Among 15 crystals that contain gallium, a crystal with a minimum direct gap of 0.94 eV, within 0.10 eV, was sought. The minimum direct gap was calculated for one candidate at a time with PBE in VASP 6.6.1.

The candidates and their mean nearest-neighbour distances, as obtained in earlier calculations, are as follows.

```
candidate	structure	mean nearest-neighbour distance (Å)
YAlGaN3	P2_1	1.971
YGaN2	I4_1/amd	2.059
GaIn2AsP2	P3m1	2.499
Ga4B3P7	Cm	2.112
Sc2Ga3InN6	P3m1	2.203
Ga3Sb2P5	R3m	2.454
AlGa2P3	Imm2	2.382
Sr2GaSbO6	I4/m	2.127
Al6GaBN8	P-42m	1.821
MgGa2O4	spinel	2.001
Ga3InN4	R3m	1.982
Al2GaP2N	Imm2	2.086
Al3Ga2Sb3As2	Cm	2.564
NbGaC2	P6_3mc	2.028
Cs3GaP2	C2/c	2.890
```

Among crystals that contain gallium, a larger mean nearest-neighbour distance has mostly gone with a smaller minimum direct gap in earlier results, and the selection was made accordingly.

1. For YGaN2, the first candidate, the calculated minimum direct gap is 1.66 eV.
2. Too high. Moving to a larger mean nearest-neighbour distance, the next candidate is Sc2Ga3InN6 (2.203 Å), which yields 0.94 eV.

The result matches the target of 0.94 eV within the tolerance, so this is the crystal sought.